## Screening crystals of three elements for a given Debye temperature

Which of 11 crystals of three elements has a Debye temperature of 557.2 K, within 10.0 K? Candidates are calculated one at a time with MACE-MPA-0 in MACE.

For each candidate, the mean nearest-neighbour distance is already known from earlier calculations and is shown in the table.

```
candidate  structure  mean nearest-neighbour distance (Å)
Mg2Zn3O5        Imm2                               1.9944
IrRuSi2       Pmn2_1                               2.4415
Mn2Co3Ni3      P-4m2                               2.5123
ZnCo3N         Pm-3m                               2.0202
NbGaO4         I-4m2                               1.9972
In5As4P        I-4m2                               2.6555
Hf2MnNi       P4/mmm                               2.7271
Al3Sb2As        Cmcm                               2.7134
Ce3ZrO8        Pm-3m                               2.2913
MgCo2O4       spinel                               1.9556
In4As3P           Pc                               2.6276
```

Earlier results for crystals of three elements show that those with a larger mean nearest-neighbour distance mostly have a lower Debye temperature. This was used to guide the choice.

1. Starting with Al3Sb2As, the calculated Debye temperature is 237.5 K.
2. The result is too low, so a crystal with a smaller mean nearest-neighbour distance is chosen next: MgCo2O4, with 1.9556 Å. It gives 550.9 K.

The search ends here, as this crystal fits the target. In total, two runs were made.